A search through crystals of space group R-3m for a wanted density

In this section I try to find which of 11 crystals of space group R-3m has a density of 7.445 g/cm³ to within 0.500 g/cm³, calculating the density of one candidate after another with PBEsol in VASP. Each candidate is listed below together with its mean atomic mass, which was known in advance.

```
candidate       mean atomic mass (u)
Nb7Pt6                         140.1
Pd3Bi2O2                       109.9
Sc3Zn2GaO8                      33.1
NiAgPt2                        139.2
CuBiSe2                        107.6
CdPb3S4                        107.8
Ba2SrZr2Nb2O12                  48.6
Au6HgSn                        187.6
K4PI                            52.4
K2CdSe2O6                       40.4
Li3PdRu3O8                      37.2
```

Among crystals of space group R-3m, previous results suggest that when the mean atomic mass is higher, the density is mostly higher too, so this relation was used to select candidates. The first calculation was done for Li3PdRu3O8, and the result is 6.215 g/cm³. The result is too low, which points to a higher mean atomic mass. The next candidate is therefore Ba2SrZr2Nb2O12, with a mean atomic mass of 48.6 u, and it gives 5.662 g/cm³. This does not fit the rule of thumb, since the result for Ba2SrZr2Nb2O12 is further from the target, which means that more than the mean atomic mass is involved, and the search continues. Since the result is too low, I chose a crystal with a higher mean atomic mass next, namely K4PI (52.4 u), and it gives 2.015 g/cm³. Contrary to the rule of thumb, the result for K4PI went away from the target, showing that the mean atomic mass is not all that counts, and so the search carries on. Because the last result is too low, CdPb3S4 was taken next, as its mean atomic mass of 107.8 u is higher, and the calculation gives 7.427 g/cm³. This value is sufficiently close to the target, so this crystal is the one the search was aiming for.